# Screening crystals of four elements for a wanted band gap

Question: which of 9 crystals of four elements has a band gap of 2.540 eV, within 0.100 eV? The band gap is calculated for one candidate at a time, with PBEsol in CP2K 2026.2. The table below gives the formation energy of the candidates as found in earlier calculations.

| candidate | structure | formation energy (eV/atom) |
|---|---|---|
| Y8Te3SO8 | P4/mmm | −3.114 |
| Lu2TaNbO8 | P2 | −3.291 |
| In4SbAsP2 | Pmm2 | −0.155 |
| CoNi3Pt2Si6 | P4mm | −0.527 |
| LuSc2AlO6 | P-6m2 | −3.337 |
| Cu2H3BrO3 | R-3m | −0.769 |
| RbLaTiO4 | I4mm | −2.907 |
| Hf5Ge2SnC2 | R3m | −0.148 |
| SrMnSO6 | P312 | −1.833 |

Choice of candidate uses a trend from earlier results: among crystals of four elements, those with a higher formation energy mostly have a smaller band gap.

For Hf5Ge2SnC2, taken first, the band gap is 0.000 eV. To bring the value up, RbLaTiO4 is chosen (formation energy −2.907 eV/atom, lower). Result: 2.506 eV. This crystal fits the target, and the search ends after two runs.